Search over biaxial strain in the (11-20) plane for a chosen band gap in Se (P3_221)

Question: at which biaxial strain in the (11-20) plane does the band gap of Se (P3_221) reach 0.72 eV, within 0.01 eV? Answered by calculations with r2SCAN+D3(BJ) in GPAW. The crystal structures were relaxed beforehand with PBE+D3(BJ). Available settings for the runs: -2, -1, 0, +1 and +2 %. No other values can be run.

Run 1, at +2 %, gives 0.53 eV. The starting setting was the end of the available range, and its value was too low. The search can move in one direction only. Next: 0 %, giving 0.66 eV. From a linear estimate through the last two points, the target lies at about -0.9 %. The nearest setting available is -1 %, which gives 0.72 eV. That meets the target 0.72 eV within tolerance. Search stopped after three runs.